The 11 crystals of two elements are searched for a minimum direct gap of 4.028 eV, within 0.100 eV, by calculating one candidate at a time with PBEsol in the unnamed plane-wave code.

Values of formation energy for the candidates, taken from earlier calculations:

```
candidate         formation energy (eV/atom)
ZnO (P4_2/mnm)                       −1.4372
Si2C3 (R3m)                           0.2092
SiC2 (P3m1)                           0.2578
SiO2 (rutile)                        −2.7841
MgH2 (Pnma)                          −0.1587
PbTe (rock salt)                     −0.3749
La2O3 (R-3c)                         −3.4121
MnF2 (P4_2/mnm)                      −2.2474
SnC (P3m1)                            0.7491
Ta2O5 (Pmm2)                         −2.8474
SrO (rock salt)                      −2.8104
```

Earlier results for crystals of two elements show that a higher formation energy mostly goes with a smaller minimum direct gap. This guides the choice among the candidates. The first candidate is SrO, with a minimum direct gap of 3.264 eV. The result is too low, so La2O3 follows, with a lower formation energy of −3.4121 eV/atom. It yields 3.974 eV. With 3.974 eV, La2O3 meets the target. The search took two runs.